Goal: find the share of Ag replaced by Au that gives MgAg (CsCl type) a Grüneisen parameter of 2.298, to within 0.020. Method: PET-OMAD-S in UPET 0.3.1. Runs are possible only at 0, 25, 50, 75 and 100 %.

We start at 50 %. The result is 2.189. This is too low. One run does not show which way to go. So a second run is made at 0 %. It gives 2.091. Wrong direction. Next run: 100 %, on the other side. Result: 2.392. Draw a straight line through the last two points. It hits the target near 69 %. The next run is at 75 % and gives 2.293. Close enough. The search stops after four runs.